Among 12 crystals of four elements, we looked for an effective electron mass of 0.152 mₑ, within 0.020 mₑ. The effective electron mass was computed with PBEsol in VASP for one candidate at a time. We list below the band gap of each candidate. The values come from earlier calculations.

```
candidate    structure  band gap (eV)
TiZnSb2S6           R3          0.702
YAl4InN6          P3m1          1.519
SrHf2PbO6       P4/nbm          3.248
YBiH2O4             Pm          2.618
Mg3Hg3Se4S2         Cm          0.405
HfZn2SiO6           R3          3.433
CsRbMg2F6       P4/mmm          7.020
InTlAg2I4         I422          0.749
Sr2BBrN2          R-3m          2.386
Cs2KAsI6         Fm-3m          2.067
Zn4Sn4SbP7          P1          0.316
Na2Sb2TeSe3         Pm          0.614
```

Among crystals of four elements, a larger band gap mostly goes with a larger effective electron mass, according to earlier results. This trend guided the search.

1. We began with Sr2BBrN2, which gives 0.370 mₑ.
2. To lower the result, we chose TiZnSb2S6, whose band gap is smaller (0.702 eV). This gives 0.650 mₑ.
3. The result for TiZnSb2S6 runs against the expected trend. So the band gap does not fully determine the outcome. To lower the result, we chose Zn4Sn4SbP7, whose band gap is smaller (0.316 eV). This gives 0.053 mₑ.
4. The value is too low. The next candidate, Na2Sb2TeSe3, has a larger band gap of 0.614 eV and gives 0.154 mₑ.

This is the crystal that was sought.